Search of crystals that contain indium for a given effective electron mass

Search across 10 crystals that contain indium. Target effective electron mass: 0.27 mₑ ± 0.02 mₑ. Each candidate is run with PBE in VASP. Structures were relaxed beforehand with PBEsol. Earlier calculations supply minimum direct gap for all candidates, listed below.

| candidate | minimum direct gap (eV) |
|---|---|
| AlIn2Cu3O6 (C2/m) | 1.38 |
| ScInN2 (P4/mmm) | 0.97 |
| InBN2 (Cm) | 0.89 |
| MgZnIn4O8 (F-43m) | 1.70 |
| Y2GaInO6 (P-6m2) | 2.71 |
| YSc2In2N5 (R-3m) | 1.83 |
| Sc2AlIn2N5 (Cm) | 1.94 |
| GaInS3 (R3c) | 0.60 |
| GaInO3 (Cm) | 1.33 |
| Y2ScInN4 (Cm) | 1.35 |

Earlier results on crystals that contain indium show a trend: where minimum direct gap is larger, effective electron mass is mostly larger. Candidates are chosen with this in mind. First candidate: ScInN2. Effective electron mass: 0.12 mₑ. This lies below the target. A crystal with a larger minimum direct gap is tried next: AlIn2Cu3O6, at 1.38 eV. The result is 0.54 mₑ. A straight line through the last two results puts the target at a minimum direct gap of about 1.12 eV. Closest remaining: GaInO3 (1.33 eV), giving 0.18 mₑ. The result is below target, so Y2ScInN4, with a larger minimum direct gap of 1.35 eV, is next. It gives 0.37 mₑ. Search closed without a match. From the results so far and the selection rule, the wanted crystal should have a minimum direct gap between 1.33 eV and 1.35 eV, but none of the untried candidates falls in that range. Closest result: 0.18 mₑ for GaInO3.